Using PBE+D3(BJ) in CP2K 2026.2, we look for the biaxial strain in the (001) plane that brings the band gap of CsI (rock salt) to 4.058 eV, within 0.010 eV. Now, runs can be done at -3, -1.5, 0, +1.5 and +3 %, but not at any other setting.

We start at 0 %, which gives 3.945 eV.

That's below the target. Since one run can't tell us the direction, we add a run at +3 %, which gives 3.796 eV.

That went the wrong way, so we switch to the other side, at -1.5 %, and get 4.002 eV.

From the last two runs, a straight line suggests about -2.7 %. So -3 % is next, being the nearest we have, and it comes out at 4.057 eV.

That is close enough, and with four runs made the search is finished.

If you want the whole sequence at a glance, every run so far is in the table below, in the order it was made.

```
strain (%)  band gap (eV)
0                   3.945
3                   3.796
-1.5                4.002
-3                  4.057
```